The question is which of 9 crystals that contain sulfur has a density of states near the Fermi level of 0.700 states/eV per atom, within 0.010 states/eV per atom. I answer it by calculating the candidates one after another with r2SCAN in Quantum ESPRESSO. I did not relax the structures in this step. They come from an earlier relaxation with rev-vdW-DF2.

The following table lists the known mean atomic mass for each candidate.

| candidate | structure | mean atomic mass (u) |
|---|---|---|
| TaCrS4 | P-6m2 | 60 |
| NbMoS4 | P-6m2 | 53 |
| TiNbS4 | P-6m2 | 45 |
| NbReS4 | P-6m2 | 68 |
| ZrMoS4 | P2/m | 53 |
| CrS2 | CdI2 type | 39 |
| NbWS4 | P-6m2 | 67 |
| VS2 | CdI2 type | 38 |
| ReWS4 | P-6m2 | 83 |

Earlier results for crystals that contain sulfur show that those with a higher mean atomic mass mostly have a lower density of states near the Fermi level, and I used this to guide my choice.

The first candidate is NbWS4, with a density of states near the Fermi level of 0.421 states/eV per atom.

The value is too low. So the next pick is VS2, whose mean atomic mass is lower, at 38 u. It gives 0.706 states/eV per atom.

With this result, I have found the crystal I was looking for, after two runs.